At which biaxial strain in the (110) plane does the volume per atom of C (diamond) come to 5.8 Å³, within 0.1 Å³? This is answered with r2SCAN in the unnamed code. Runs are available only at -3, -1.5, 0, +1.5 and +3 %.

The first run, at 0 %, gives 5.6 Å³. So far the value is too low. It is known that stretching a crystal usually gives it more volume. The search therefore moves to +1.5 %, which gives 5.8 Å³. With this, the target is reached. Two runs were needed in total.